## The lattice parameter c of ZnCdTe2 (R3m) as a function of pressure, and where it hits the target

This search concerns ZnCdTe2 (R3m): which pressure gives a lattice parameter c of 22.214 Å, within 0.020 Å? Each run is a PBE calculation in GPAW. The settings available for the runs are 0, 0.5, 1 and 2 GPa, and no others.

First setting: 0.5 GPa. Result: 22.117 Å.

Our value is too low, and pressure usually shortens the lattice parameters. The search therefore moves to 0 GPa, where we get 22.200 Å. That is within the tolerance, and the search ends after two runs.